This study addressed the biaxial strain in the (100) plane required for a mean nearest-neighbour distance of 2.200 Å in TaNbCN (P4/mmm), within 0.002 Å. The mean nearest-neighbour distance was calculated with PBEsol using Quantum ESPRESSO. Only the settings -2.4, -1.2, 0, +1.2 and +2.4 % were available for the calculations.

The search began at -2.4 %, which gave 2.161 Å. The result was too low, so the next setting was taken on the side indicated by the relation that stretching a crystal usually moves its atoms apart. 0 % was then calculated, giving 2.200 Å. This value fell within the tolerance, so the search was concluded after two runs.